The goal is to find the share of Ni replaced by Pt at which the density for NiSiGe (P4/mmm) comes to 8.89 g/cm³, within 0.20 g/cm³. I ran r2SCAN calculations in the unnamed code at several settings. The calculations can only be done at 0, 25, 62.5, 75 and 100 %. Any answer has to come from that set.

First run: 62.5 %, giving 8.45 g/cm³. That's too low, and from one run there's no telling which way to go, so the second run is at 0 %. It gives 6.23 g/cm³. Going by a straight line through the previous two points, the target should be near 75 %. At 75 %, the nearest setting on offer, the result is 8.87 g/cm³. That's within the tolerance, so the search is done.